Calculations with PBEsol in the unnamed code are used to find the thickness of a film with (11-20) faces for which Cd2TeSe (P3m1) attains an electron affinity of 3.90 eV, to within 0.02 eV. The settings considered here are restricted to 6.7, 8.9, 11.1 and 13.3 Å.

A first calculation at 13.3 Å gives 4.30 eV.

The first calculation used the setting at one end of the range and gave a value above the target. The search was accordingly restricted to the remaining side, where 11.1 Å yielded 4.18 eV.

Since the target was approached but not reached, the setting is moved further, to 8.9 Å, resulting in 4.06 eV.

The change was in the correct direction but insufficient. A run further on, at 6.7 Å, yields 3.90 eV.

This lies within the tolerance, and the search was concluded after four runs.